We want to find the share of Se replaced by S at which Fe2Se3 (R-3c) has a formation energy of -0.20 eV/atom, give or take 0.01 eV/atom. The runs use r2SCAN in VASP 6.6.1. Only the following settings are available for runs: 0, 33.3, 83.3 and 100 %.

We start at 83.3 % and get -0.32 eV/atom. Too low so far. A second run at 33.3 % will show which direction to take, and it gives -0.20 eV/atom. This meets the target within the tolerance. The search took two runs in total.